I ask at which pressure the density of Li2MoGeO6 (R-3) reaches 5.01 g/cm³, within 0.01 g/cm³, and answer this with PBEsol calculations in VASP 6.6.1. For this question I was limited to 0, 2, 4, 6 and 8 GPa.

A first calculation at 0 GPa results in 4.87 g/cm³.

At this point my result was too low. It is known that pressure raises the density, so the next setting I chose was 4 GPa, and it yielded 4.99 g/cm³.

The last step helped but did not go far enough. A run further on, at 6 GPa, yields 5.04 g/cm³.

No setting met the target. The target of 5.01 g/cm³ lies between the results for 4 GPa and 6 GPa, which are neighbouring settings, but neither result is within the tolerance. The closest is 4 GPa, with 4.99 g/cm³. A linear interpolation between the two suggests the target would be reached at about 4.8 GPa.